The aim is to find, among 12 crystals that contain rubidium, one with an effective electron mass of 0.127 mₑ ± 0.010 mₑ. Candidates are calculated one by one with LDA in SIESTA 5.4.2.

The following table gives the minimum direct gap of every candidate. The values come from earlier calculations.

```
candidate,structure,minimum direct gap (eV)
Rb2NbSbO6,Fm-3m,1.8
RbLiS,P4/nmm,3.1
RbNaPb2I6,P4/mmm,1.0
RbMg2AsSe,I-4m2,0.8
RbMgBO3,P6_3/mmc,4.3
Rb2PdC2,P-3m1,1.6
RbInTe2,I4/mcm,1.2
Rb2Zn3TeN2,P6/mmm,0.8
RbNaPb2Br6,P4/mmm,1.2
RbNaPb2F6,P4/mmm,3.3
RbInS2,I-42d,1.8
Rb3TaNb2O9,Cm,2.2
```

Earlier results for crystals that contain rubidium show that those with a larger minimum direct gap mostly have a larger effective electron mass. This guides the choice.

The first candidate is RbInTe2. Its effective electron mass comes out at 0.248 mₑ. Too high. Next is RbMg2AsSe, whose minimum direct gap is smaller at 0.8 eV. The result is 0.131 mₑ. This crystal is the one that was looked for.